Screening of arsenic-doped crystals for a target substitution energy

A substitution energy of 2.8 eV, within 0.1 eV, is the target for a search among 11 arsenic-doped crystals. The calculations use r2SCAN+rVV10 in the unnamed plane-wave code, one candidate after another. Each candidate's change in volume per atom, as found in earlier calculations, appears in the table below.

| candidate | crystal structure | defect | change in volume (%) |
|---|---|---|---|
| ZnGa2S4 | P-42m | As-doped, cell of 28 atoms | 1.43 |
| Hf2Te3Se | P3m1 | As-doped, cell of 24 atoms | 0.72 |
| MnCN2 | R-3m | As-doped, cell of 32 atoms | 5.29 |
| InGe2SbTe5 | P3m1 | As-doped, cell of 36 atoms | -1.19 |
| Ti4Co7Ge6 | Im-3m | As-doped, cell of 34 atoms | 0.06 |
| HgCN2 | P2_1/c | As-doped, cell of 32 atoms | 1.86 |
| LaNi2SiSn | I4mm | As-doped, cell of 25 atoms | 0.41 |
| SnS2 | P6_3mc | As-doped, cell of 24 atoms | -1.13 |
| ZnHgS2 | P3m1 | As-doped, cell of 36 atoms | 0.51 |
| ZnAlNO | Pmc2_1 | As-doped, cell of 32 atoms | 4.98 |
| Sn3Te4 | R-3m | As-doped, cell of 28 atoms | -0.79 |

For arsenic-doped crystals, earlier results link a larger change in volume per atom to a higher substitution energy in most cases. The choice of the next candidate follows this trend. The first candidate is As-doped Sn3Te4, with a substitution energy of 0.8 eV. The result is too low. A crystal with a larger change in volume per atom follows, As-doped Hf2Te3Se at 0.72 %, and gives 0.9 eV. To raise the result, a crystal with a larger change in volume per atom is taken: As-doped ZnGa2S4 (1.43 %). Its result is 2.2 eV. A straight line through the two latest results gives about 1.76 % for the change in volume per atom. The nearest candidate left, As-doped HgCN2 at 1.86 %, gives 2.8 eV. The result lies within the tolerance, so this crystal is the one sought. The search took four runs.